Which of 13 crystals that contain vanadium has a volume per atom of 17.090 Å³, within 0.700 Å³? To answer this, the volume per atom of one candidate after another is calculated with PBE in the unnamed plane-wave code. The following table lists the candidates together with their known mean atomic mass.

| candidate | structure | mean atomic mass (u) |
|---|---|---|
| V2MnNiO7 | C2 | 30 |
| ZrV2N3 | I4/mmm | 39 |
| Zr3V2Ru3Si | P-6 | 79 |
| V3Co2NiSi3 | P3m1 | 46 |
| Sr2ScVO6 | I4/m | 37 |
| V3As | Pm-3n | 57 |
| TaNb2VC3 | R3m | 65 |
| VNiPt | Imm2 | 102 |
| Li2TaVO6 | R-3 | 34 |
| TaVSe5 | Pm | 90 |
| VAu3Se3S | R3m | 114 |
| V2MnFe | P4/mmm | 53 |
| TaVSnC | Pmm2 | 91 |

Earlier results for crystals that contain vanadium show that those with a higher mean atomic mass mostly have a larger volume per atom. This trend guides the choice of the next candidate.

Starting with V2MnNiO7, we obtain 12.249 Å³. As the result falls short of the target, we turn to a crystal with a higher mean atomic mass, namely V2MnFe (53 u), which yields 11.844 Å³. The result for V2MnFe went in the opposite direction to what the rule of thumb suggests, so the mean atomic mass is not the whole story. We go on with the search. As the result falls short of the target, we turn to a crystal with a higher mean atomic mass, namely Zr3V2Ru3Si (79 u), which yields 16.614 Å³. This crystal is therefore the one that was looked for, and the search ends here.